This entry records a search for the pressure at which TaVO4 (Cmmm) has a change in volume per atom of -6.491 %, to within 0.300 %. All runs use PBEsol in VASP 6.6.1. Only the settings 5, 10, 15 and 20 GPa were available for the calculations.

The initial run at 10 GPa returned -3.957 %. As the value is too high and the direction is not yet known, a second point was calculated at 15 GPa. The result was -5.618 %. Since the last step did not go far enough, 20 GPa was tried next. The result was -7.135 %. The target of -6.491 % is bracketed by the results for 15 GPa and 20 GPa, which are neighbours among the available settings. Both miss the tolerance, so no setting is accepted. The result for 20 GPa is the closest, at -7.135 %. By linear interpolation the target would be reached at about 17.9 GPa.

The table below records each of these runs in the sequence in which it was performed.

| pressure (GPa) | change in volume (%) |
|---|---|
| 10 | -3.957 |
| 15 | -5.618 |
| 20 | -7.135 |